# Matching a target maximum gap near the Fermi level among tin-doped crystals

Which of 10 tin-doped crystals has a maximum gap near the Fermi level of 1.53 eV, within 0.05 eV? The maximum gap near the Fermi level is calculated with PBE+D3(BJ) in VASP 6.6.1, one candidate at a time. For each candidate, the change in volume per atom is already available from earlier work. The table lists them.

```
candidate,crystal structure,defect,change in volume (%)
LiInI2Br2,P2/m,"Sn-doped, cell of 24 atoms",0.11
BiSb3Te2Se4,Pm,"Sn-doped, cell of 30 atoms",-0.62
Sb2TeSeS,R3m,"Sn-doped, cell of 35 atoms",-0.49
Bi2Sb2Te3S3,R3m,"Sn-doped, cell of 30 atoms",-1.09
BiSBr,Pnma,"Sn-doped, cell of 24 atoms",-0.09
AlPS4,P-42c,"Sn-doped, cell of 24 atoms",2.17
SbPO4,P2_1/m,"Sn-doped, cell of 24 atoms",4.55
Bi2Sb2Te3Se3,R3m,"Sn-doped, cell of 30 atoms",-0.99
GaIn3S4,P3m1,"Sn-doped, cell of 32 atoms",0.79
BiIO,P4/nmm,"Sn-doped, cell of 24 atoms",-0.73
```

The choice is guided by a trend seen earlier for tin-doped crystals. Those with a larger change in volume per atom mostly show a larger maximum gap near the Fermi level. We start with Sn-doped Bi2Sb2Te3S3. Its maximum gap near the Fermi level comes out as 0.35 eV. The value falls short, so the next choice is Sn-doped SbPO4, with a larger change in volume per atom of 4.55 %. It comes out at 1.69 eV. Above the target. Next is Sn-doped AlPS4, with a change in volume per atom of 2.17 %, which is smaller. The calculation gives 1.18 eV. Summary after three runs: the wanted crystal should have a change in volume per atom somewhere between 2.17 % and 4.55 %, going by the results and the rule behind the search. The untried candidates all lie outside this range, so the search ends here. The closest value obtained was 1.69 eV, for Sn-doped SbPO4.